Problem: for GePb3S4 (P4/mmm), which pressure brings the lattice parameter a to 4.042 Å within 0.003 Å? Each trial is an LDA calculation in SIESTA 5.4.2. The available settings are limited to 0, 1, 2 and 3 GPa.

We begin at 0 GPa and obtain 4.081 Å. With the value too high and given that pressure usually shortens the lattice parameters, the search moves to 2 GPa. Result: 4.043 Å. Close enough to 4.042 Å, within the tolerance. Done.